# Candidate search for a specified maximum gap near the Fermi level among point defects in crystals that contain nitrogen

This search looked for a crystal among 10 point defects in crystals that contain nitrogen whose maximum gap near the Fermi level was 2.064 eV to within 0.070 eV. Each candidate was calculated separately with PBE in VASP.

The following values of change in volume per atom, one per candidate, came from earlier calculations.

| candidate | crystal structure | defect | change in volume (%) |
|---|---|---|---|
| GaN | wurtzite | Mn-doped, cell of 36 atoms | 0.12 |
| Li16Nb2N8O | R-3 | S-doped, cell of 27 atoms | 7.94 |
| AlBN2 | Cm | 25% Cd | 8.38 |
| AlGa4InN6 | P3m1 | O-doped, cell of 48 atoms | 0.82 |
| YSc2InN4 | I-4m2 | Hf-doped, cell of 32 atoms | 0.42 |
| InAlN2 | R-3m | O-doped, cell of 28 atoms | 1.66 |
| Sr2NCl | R-3m | O-doped, cell of 28 atoms | -1.21 |
| Hf3Si3N8 | R3 | Se-doped, cell of 28 atoms | 9.77 |
| AlN | wurtzite | Pb-doped, −1.5% biaxial strain in the (0001) plane, cell of 36 atoms | 2.36 |
| Si3N4 | P6_3/m | Al-doped, cell of 28 atoms | 1.65 |

For point defects in crystals that contain nitrogen, earlier results indicated that maximum gap near the Fermi level mostly rose with change in volume per atom, with a larger change in volume per atom giving a larger maximum gap near the Fermi level. Candidates were chosen accordingly.

The first calculation, for AlBN2 with 25% Cd, gave 2.155 eV.

The result was above the target, so the next candidate had a smaller change in volume per atom. This was S-doped Li16Nb2N8O (7.94 %), which gave 2.513 eV.

The result for S-doped Li16Nb2N8O did not follow the rule of thumb and moved away from the target. Change in volume per atom was evidently not all that mattered, and further candidates were calculated. To bring the value down toward the target, O-doped InAlN2 was taken next for its smaller change in volume per atom of 1.66 %. The result was 1.302 eV.

Being too low, the value called for a crystal with a larger change in volume per atom. Pb-doped AlN, at 2.36 %, was chosen and gave 2.079 eV.

This crystal was within the tolerance of the target, and the search ended after four runs.